Among 15 crystals of space group R3, one with a volume per atom of 22.89 Å³, within 0.60 Å³, is sought. Calculations use vdW-DF-cx in SIESTA 5.4.2, for one candidate at a time.

We already know the mean atomic mass of every candidate. The values are listed here.

| candidate | mean atomic mass (u) |
|---|---|
| GaIn3O6 | 51.02 |
| Al3GaO6 | 24.67 |
| Li2BiSbO6 | 44.06 |
| Ru4Ge3Sn | 92.61 |
| Sc2GaInSe6 | 74.83 |
| Li2TiWO6 | 34.16 |
| LaSc2AlO6 | 35.18 |
| TiAl3O6 | 22.48 |
| TiIn3O6 | 48.83 |
| KLiNb2O6 | 32.78 |
| Co4Si3Ge | 49.08 |
| Co4SiGe3 | 60.21 |
| Al2GaInO6 | 33.45 |
| Ga6AsP5 | 54.01 |
| GaIn3Se6 | 88.80 |

Earlier work on crystals of space group R3 shows a trend. A higher mean atomic mass mostly comes with a larger volume per atom. The next candidate is chosen with this in mind.

First comes GaIn3Se6. Its result is 25.34 Å³. Too high. The next candidate should have a lower mean atomic mass. Co4SiGe3, at 60.21 u, gives 11.83 Å³. By a straight line through the last two results, the target needs a mean atomic mass of about 83.62 u. We pick Sc2GaInSe6, whose mean atomic mass of 74.83 u is closest. It gives 24.09 Å³. The target was 22.89 Å³. By the data and the search rule, the wanted mean atomic mass lies between 60.21 u and 74.83 u. None of the remaining candidates lies in this range. The closest was Sc2GaInSe6, at 24.09 Å³. So the search found no crystal.